To find the crystal among 14 crystals that contain germanium whose minimum direct gap is 4.588 eV, within 0.200 eV, the candidates were calculated one by one with the unnamed plane-wave code at the PBE level. The following table summarises the mean nearest-neighbour distance of each candidate as known from earlier calculations.

```
candidate                  mean nearest-neighbour distance (Å)
Si14GeSn (P-42m)                                          2.39
Li2CdGeSe4 (I-42m)                                        2.47
Hf3Ge3N8 (P-6)                                            1.92
Si2Ge (I-4m2)                                             2.40
GePN3 (Amm2)                                              1.70
Mg2WGeO6 (R3)                                             1.99
Si3Ge (C2/m)                                              2.38
Hf3GeO8 (C2)                                              1.87
ZrGeO3 (cubic perovskite)                                 2.24
Si5GeN8 (I-4)                                             1.76
In2Ge2O7 (Fd-3m)                                          1.97
GeSnTeSe (R3m)                                            2.87
K2Na2GeSe4 (Fddd)                                         2.71
SiGeO4 (I-4)                                              1.66
```

Previous results for crystals that contain germanium reveal a tendency for a larger mean nearest-neighbour distance to accompany a smaller minimum direct gap, and the candidates were chosen with this in mind.

The first calculation was done for Si5GeN8, and the result is 3.653 eV. Since the result is too low, I chose a crystal with a smaller mean nearest-neighbour distance next, namely SiGeO4 (1.66 Å), and it gives 4.656 eV. This is close enough to the target of 4.588 eV, so this crystal is the one that was sought, found after two runs.